Searching among films that contain barium for a particular density of states near the Fermi level

The task: find among 10 films that contain barium one whose density of states near the Fermi level is 0.18 states/eV per atom, within 0.02 states/eV per atom. I worked through the candidates one at a time with PBE in VASP 6.6.1. Earlier calculations already give the mean nearest-neighbour distance of each candidate, and I have collected them in the table below.

| candidate | crystal structure | film | mean nearest-neighbour distance (Å) |
|---|---|---|---|
| BaMn2P2(101) | I4/mmm | 3.6 Å | 2.430 |
| Ba2InBi(010) | Amm2 | 8.0 Å | 3.353 |
| Ba4Al2SbP(010) | – | 10 Å, P at the surface | 3.039 |
| BaMnCoAs2(100) | I-4m2 | 6.0 Å | 2.547 |
| BaNi2As2(100) | I4/mmm | 6.2 Å | 2.526 |
| BaNi2P2(100) | I4/mmm | 4.0 Å | 2.355 |
| BaMg2N2(110) | P2/m | 8.0 Å | 2.175 |
| BaCaSi4(11-20) | – | 8 Å, Ba at the surface | 2.626 |
| BaCoCuAs2(100) | I-4m2 | 4.1 Å | 2.473 |
| Ba4BiSb(100) | I4mm | 8.0 Å | 3.578 |

For films that contain barium, earlier results show a clear tendency: a larger mean nearest-neighbour distance mostly comes with a higher density of states near the Fermi level. I let this guide the choice.

I started with BaNi2As2(100), which gives 0.78 states/eV per atom.

The result is above the target, so I picked BaMg2N2(110), whose mean nearest-neighbour distance is smaller at 2.175 Å. It gives 0.19 states/eV per atom.

This is the crystal I was looking for, and the search ends after two runs.